### Searching among crystals of space group P-6m2 for a target elastic constant C33

Which of the 10 crystals of space group P-6m2 reaches an elastic constant C33 of 247.7 GPa, within 20.0 GPa? The candidates are calculated in turn with MACE-MPA-0, using MACE.

The table below lists the mean nearest-neighbour distance of every candidate, taken from earlier calculations.

```
candidate    mean nearest-neighbour distance (Å)
Na2SnPbO4                                   2.19
WMo3N4                                      2.16
Ti12In2TlSn                                 2.91
La2CuP2Se                                   2.57
Al2Ni7Ge2                                   2.38
Sc2InP3                                     2.68
La2FeP2Se                                   2.60
TaCrMo2N4                                   2.15
Ni3AgBi                                     2.52
Sc3Mn3Sn2                                   2.84
```

Among crystals of space group P-6m2, a larger mean nearest-neighbour distance has mostly been found together with a lower elastic constant C33 in earlier results. The search makes use of this.

1. The first candidate is Sc3Mn3Sn2, and its elastic constant C33 comes out as 89.3 GPa.
2. Too low. We move to a smaller mean nearest-neighbour distance and take Sc2InP3, whose mean nearest-neighbour distance is 2.68 Å. The result is 159.0 GPa.
3. From the last two results, a linear estimate places the target near a mean nearest-neighbour distance of 2.48 Å. Ni3AgBi, with 2.52 Å, is the nearest candidate left and gives 205.0 GPa.
4. The last two results indicate, by a linear estimate, a mean nearest-neighbour distance of roughly 2.37 Å. Among those left, Al2Ni7Ge2 with 2.38 Å is nearest, and its result is 274.4 GPa.

In total, four runs were carried out. Their results, like the rule used to choose candidates, indicate that the wanted crystal should have a mean nearest-neighbour distance between 2.38 Å and 2.52 Å. Since no untried candidate lies within these bounds, the search stops at this point. The nearest value obtained was 274.4 GPa, for Al2Ni7Ge2.